I looked for the strain along [0001] under uniaxial stress at which the density of AlGa4InN6 (P3m1) reaches 5.98 g/cm³, within 0.01 g/cm³, by calculating it with PBEsol in VASP 6.6.1. Only -3, -2, -1 and 0 % can be used as settings.

Starting at 0 %, I obtain 5.89 g/cm³. The value so far is too low. Since stretching a crystal usually lowers its density, I moved to −2 %, which gave 5.95 g/cm³. A straight line through the last two runs reaches the target at about −3.0 %. The nearest available setting is −3 %, which gives 5.98 g/cm³. This falls within the tolerance, which ends the search after three runs.

Below, each run mentioned in the text appears in the order in which I performed it.

| strain (%) | density (g/cm³) |
|---|---|
| 0 | 5.89 |
| −2 | 5.95 |
| −3 | 5.98 |